Out of 11 films that contain silicon, which one comes to an ionisation energy of 4.784 eV, within 0.200 eV? We check the candidates one after another with PBE in ABINIT 10.8.3.

We can start from earlier results, which give the following values of band gap for the candidates.

| candidate | crystal structure | film | band gap (eV) |
|---|---|---|---|
| SiGe(110) | zinc blende | 7.9 Å, H-capped | 1.27 |
| SiO2(100) | rutile | 6.4 Å | 4.55 |
| SiC(110) | zinc blende | 15.5 Å, H-capped | 1.69 |
| Si2GeSn(11-20) | R3m | 4.1 Å, H-capped | 1.93 |
| Si2GeN4(010) | P2_1/m | 6.0 Å | 1.56 |
| SiGeO4(100) | Cmmm | 6.1 Å | 3.09 |
| SiSe2(110) | I-42d | 10.6 Å | 1.94 |
| Si2Ge(010) | Imm2 | 5.9 Å, H-capped | 1.52 |
| HfSi2O6(001) | – | 8 Å, Hf at the surface | 1.01 |
| ZrSiO4(110) | F-43m | 11.7 Å | 0.98 |
| NaLiSi4N6(110) | – | 9 Å, Na at the surface | 3.07 |

For films that contain silicon, earlier results show that band gap and ionisation energy tend to rise together: a larger band gap mostly means a higher ionisation energy. We use this to pick the next candidate.

Our first calculation, for Si2GeSn(11-20), gives 5.040 eV. The value lies above the target. A crystal with a smaller band gap should help, so SiC(110) (1.69 eV) is next, giving 5.059 eV. With SiC(110), the value moved away from the target rather than toward it. The band gap is a guide, not the whole answer, so we carry on. Since the value exceeds the target, a candidate with a smaller band gap is chosen, namely Si2Ge(010) (1.52 eV). The calculation yields 4.875 eV. This is the crystal we were looking for.